Screening crystals that contain antimony for a required mean nearest-neighbour distance

Using rev-vdW-DF2 in CP2K 2026.2, we calculate the mean nearest-neighbour distance of 10 crystals that contain antimony one by one until we find a value within 0.0100 Å of 2.7220 Å. The mean atomic mass is already known for every candidate and is listed below.

```
candidate    structure  mean atomic mass (u)
InGe2SbTe5         R3m                 113.3
Li2PtSb          F-43m                  82.7
VSbAs2F2         P-6m2                  60.1
Al4Bi2SbP         Pmm2                  84.8
Au6SnSb           Pmm2                 177.8
Ga5Sb2As3           Cm                  81.7
Ge4Sb3Br3       P2_1/m                  89.6
GeSb2Te2Se2        R3m                 104.2
SbSI              Pnma                  93.6
Sb2Se3            Pnma                  96.1
```

We rely on a trend seen earlier for crystals that contain antimony: where the mean atomic mass is higher, the mean nearest-neighbour distance is mostly larger as well. This helps decide which candidate comes next.

1. Run 1: Ga5Sb2As3, giving 2.5345 Å.
2. To bring the value up toward the target, we try a higher mean atomic mass. InGe2SbTe5, at 113.3 u, gives 2.9564 Å.
3. A straight line through the last two results suggests a mean atomic mass near 95.7 u. Sb2Se3, at 96.1 u, is the nearest remaining candidate and yields 2.7273 Å.

This crystal meets the target of 2.7220 Å within the tolerance, so it is the one we were looking for, found after three runs.